Among 11 crystals of space group Pm that contain selenium, a crystal is sought with a mean nearest-neighbour distance of 2.6141 Å, within a tolerance of 0.0090 Å. The mean nearest-neighbour distance of each candidate is calculated in turn with PBEsol, using VASP. Each candidate is listed below with its mean atomic mass, which does not need to be calculated.

| candidate | mean atomic mass (u) |
|---|---|
| Ta2TeSe2 | 129 |
| Mg3Zn5Se4S4 | 53 |
| Hg4Se3S | 134 |
| Cu3AgP4Se4 | 62 |
| MgHg3SeS3 | 100 |
| Zn2Hg2TeSe3 | 112 |
| PdPtTe2Se2 | 119 |
| MgZn7Se8 | 70 |
| Ge3SnSe2S2 | 70 |
| Cd5TeSe3S | 96 |
| PtSnTeSeS2 | 97 |

For crystals of space group Pm that contain selenium, earlier results suggest that a higher mean atomic mass usually accompanies a larger mean nearest-neighbour distance, and the candidates are chosen with this in mind.

The search begins with PtSnTeSeS2, whose mean nearest-neighbour distance is calculated to be 2.4985 Å. To raise the result, the search moves to a higher mean atomic mass, selecting Ta2TeSe2 (129 u). The value obtained is 2.6102 Å. This identifies the crystal sought, and the search concludes after two runs.